Identifying a crystal with the required electronic permittivity among crystals of space group Pmm2

This section describes a search among 10 crystals of space group Pmm2 for one whose electronic permittivity equals 6.60, within 0.06. Each candidate is calculated individually with PBEsol in the unnamed plane-wave code. Values of the minimum direct gap from earlier calculations are available for each candidate and are shown in the table below.

| candidate | minimum direct gap (eV) |
|---|---|
| ZrTi2Pb3O9 | 2.3 |
| MgZn5Se6 | 1.4 |
| MgTi2PbO6 | 2.9 |
| Al2Ga4AsP5 | 1.5 |
| BaZr2GeO6 | 3.3 |
| ZrSn2Pb3O9 | 2.1 |
| ZrHf2Pb3O9 | 2.6 |
| BaZr2PbO6 | 3.5 |
| SrTi2PbO6 | 2.2 |
| Al2GaInN4 | 1.7 |

The selection of candidates is guided by earlier results for crystals of space group Pmm2, in which a larger minimum direct gap mostly goes with a lower electronic permittivity. MgTi2PbO6 is taken as the first candidate. The calculated electronic permittivity is 5.35. The value lies below the target. The search therefore moves to ZrTi2Pb3O9, whose minimum direct gap of 2.3 eV is smaller, and obtains 6.62. This crystal is therefore the one sought, and the search ends after two runs.